Al5GaN6 (P31m): locating the biaxial strain in the (11-20) plane that yields a chosen band gap

The question is at which biaxial strain in the (11-20) plane the band gap of Al5GaN6 (P31m) reaches 3.67 eV, within 0.02 eV. Calculations with PBE in VASP are used to answer it. No settings other than -2, -1, 0, +1 and +2 % could be computed in this series.

The initial run at +1 % returned 3.53 eV. As the value is too low and the direction is not yet known, a second point was calculated at −1 %. The result was 3.70 eV.

Since the results at −1 % and +1 % bracket the target, 0 % was chosen next. The result was 3.62 eV. No available setting gives a result within the tolerance. The two settings on either side of the target of 3.67 eV are −1 % and 0 %, and the closer of them is −1 %, which gave 3.70 eV. Linear interpolation between their results indicates a setting of about −0.6 %.